Screening crystals of space group P-3m1 for a given elastic constant C33

Which of 9 crystals of space group P-3m1 has an elastic constant C33 of 100.0 GPa, within 8.0 GPa? We answer this by calculating the elastic constant C33 of one candidate after another with MACE-MPA-0 in MACE. For each candidate, the mean nearest-neighbour distance from earlier calculations is given below.

| candidate | mean nearest-neighbour distance (Å) |
|---|---|
| W2MoO9 | 1.9269 |
| BaMg2Sb2 | 3.0262 |
| LuScTi2O6 | 2.0359 |
| Ti4Nb2CN5 | 2.1469 |
| Sr3Ti2SnO9 | 2.1350 |
| LaScAl2O6 | 1.9452 |
| ZnAg2SnO4 | 2.0949 |
| In2AgAu2 | 2.8315 |
| Sr2CaSe3 | 3.0785 |

Among crystals of space group P-3m1, a larger mean nearest-neighbour distance mostly goes with a lower elastic constant C33, according to earlier results. The search uses this trend.

We start with Sr2CaSe3, which gives 76.7 GPa. Since the result falls short of the target, the next candidate has a smaller mean nearest-neighbour distance. This is In2AgAu2 (2.8315 Å), which gives 100.5 GPa. The search is thus complete after two runs, with this crystal as the result.